# Search among films that contain oxygen for a target ionisation energy

Which of 9 films that contain oxygen has an ionisation energy of 5.66 eV, within 0.20 eV? Candidates were calculated one at a time with BLYP in SIESTA 5.4.2. Relaxation of the structures had been done with PBEsol, ahead of the calculations listed here. Earlier calculations had already given the band gap of every candidate. These values are listed below.

```
candidate	crystal structure	film	band gap (eV)
NbGaO4(100)	I-4m2	3.8 Å	3.89
Ti2O3(10-11)	R-3c	4.2 Å	0.33
YTaO4(010)	P2/c	5.4 Å	4.69
TaNO(010)	P2_1/c	10.1 Å	0.72
Ag2O(111)	Pn-3m	5.4 Å	0.78
Ga2O3(0001)	R-3c	9.0 Å	2.88
HfO2(110)	I4_1/amd	7.0 Å	3.44
TiO2(001)	I4_1/amd	4.8 Å	1.85
Y3Al3S2O7(11-20)	–	8 Å, S at the surface	3.10
```

The candidates were ordered using earlier results for films that contain oxygen: in those, a larger band gap mostly meant a higher ionisation energy.

First, NbGaO4(100) was calculated: 7.62 eV. Too high, so the search moved to a smaller band gap, choosing TiO2(001) at 1.85 eV. It gave 5.63 eV. The crystal sought had been found, after two runs.